Searching crystals that contain silicon for a specified density

This search looks for a crystal with a density of 6.526 g/cm³, within 0.200 g/cm³, among 11 crystals that contain silicon. Each candidate is calculated separately with PBEsol as implemented in the unnamed code. For each candidate, the mean atomic mass is known in advance. The values are as follows.

```
candidate	mean atomic mass (u)
Cr3Si (Pm-3n)	46.0
TiRu2Si (Heusler)	69.5
MoSiGe (I4mm)	65.6
YSi2 (R-3m)	48.4
AlAgSi (P4/nmm)	54.3
Co4PtRuSi6 (I-42m)	58.4
MgSiN2 (P3m1)	20.1
Pd4PtRuSi6 (I-42m)	74.2
CoPdSiGe (Pm)	66.5
Ni4SiGe3 (Cm)	60.1
TiPtSi2 (Pmn2_1)	74.8
```

Earlier results for crystals that contain silicon show that those with a higher mean atomic mass mostly have a higher density. This guides the choice of candidates.

1. The first candidate is TiRu2Si, with a calculated density of 8.826 g/cm³.
2. As the result lies above the target, Cr3Si is chosen next for its lower mean atomic mass of 46.0 u. It yields 6.867 g/cm³.
3. This is above the target, so a crystal with a lower mean atomic mass is taken next: MgSiN2, with a mean atomic mass of 20.1 u. It gives 3.075 g/cm³.

The search concludes with no crystal identified. By the guiding rule and the values obtained in three runs, the mean atomic mass of the wanted crystal should lie between 20.1 u and 46.0 u. Among the candidates not yet tried, none has a mean atomic mass in that range. Of the results, Cr3Si came closest, at 6.867 g/cm³.